### Screening crystals that contain sulfur by minimum direct gap

I searched 12 crystals that contain sulfur for a minimum direct gap of 0.9 eV, allowing 0.1 eV either way, calculating one candidate at a time with r2SCAN+D3(BJ) in GPAW. All structures come from an earlier relaxation with PBE, and I used them as they were. I already had the mean atomic mass of each candidate. The list follows.

\begin{tabular}{lrr}
\hline
candidate & structure & mean atomic mass (u) \\
\hline
KNa2S3 & Amm2 & 30 \\
Mg2Zn2SeS3 & Pm & 44 \\
ZnS & wurtzite & 49 \\
CuInS2 & I-42d & 61 \\
CaMgS2 & R-3m & 32 \\
SrMgS2 & R-3m & 44 \\
CuBiSCl2 & Cmcm & 75 \\
Ga2S3 & R-3c & 47 \\
CsCu3S2 & P-3m1 & 65 \\
Cd4Te2SeS & Pm & 102 \\
Zn2CdHgS4 & P3m1 & 72 \\
Zn2CdTeS2 & Imm2 & 72 \\
\hline
\end{tabular}

Among crystals that contain sulfur, the earlier calculations mostly pair a higher mean atomic mass with a smaller minimum direct gap. I applied this rule only to crystals that contain sulfur when choosing the next candidate.

1. First I calculated CaMgS2 and got 4.2 eV.
2. That is too high, so I moved to a crystal with a higher mean atomic mass: CuBiSCl2, at 75 u. It gave 0.8 eV.

CuBiSCl2 gives 0.8 eV, close enough to 0.9 eV. In total I needed two runs.